### Finding the pressure that gives Ga2O3 (C2/m) the wanted mean nearest-neighbour distance

The question was at which pressure the mean nearest-neighbour distance of Ga2O3 (C2/m) comes to 1.8848 Å, within 0.0009 Å. I answered it by calculations with PET-OMat-S in UPET. Runs are possible only at the following settings: 0, 1.5, 3 and 6 GPa.

The calculation at 3 GPa, the first of the series, gave 1.8801 Å. With the result too low, I relied on the fact that pressure usually brings the atoms closer together. That points towards 0 GPa, which gave 1.8894 Å.

The last two runs, joined by a straight line, suggest about 1.5 GPa. At 1.5 GPa, the nearest setting available, the result was 1.8849 Å. With this result the target is met within the tolerance, after three runs.

All runs referred to so far appear in the table below, in the sequence in which they were performed.

| pressure (GPa) | mean nearest-neighbour distance (Å) |
|---|---|
| 3 | 1.8801 |
| 0 | 1.8894 |
| 1.5 | 1.8849 |